Using VASP and PBEsol, a series of runs was performed on CoIrSi2 (P2_1) to locate the biaxial strain in the (001) plane at which its density equals 10.593 g/cm³ within 0.006 g/cm³. Calculations are available only at -0.5, 0, +0.5 and +1 %.

The search begins at 0 %, where the result is 10.635 g/cm³. So far the value is too high. It is known that stretching a crystal usually lowers its density. The search therefore continues with +0.5 %, and the result is 10.594 g/cm³. This agrees with the target of 10.593 g/cm³ within the tolerance, and the search ends after two runs.